The task is to locate the share of Sn replaced by Zr at which SnO2 (rutile) reaches a mean nearest-neighbour distance of 2.078 Å, with a tolerance of 0.002 Å. Calculations were done with HSE06 in VASP 6.6.1. Runs are available only at 0, 25, 50, 75 and 100 %.

Starting at 25 % yields 2.065 Å. Since the value is too low and the direction is not yet known, a second run was made at 0 %. It gives 2.060 Å. Drawing a straight line through the last two results puts the target near 90 %. At 100 %, the nearest setting available, the result is 2.100 Å. From the last two points, a linear estimate places the target at about 45 %. The run at 50 %, the closest setting, returns 2.069 Å. A straight line through the last two runs reaches the target at about 65 %. The nearest available setting is 75 %, which gives 2.079 Å. That is within tolerance of the target, so the search stops here.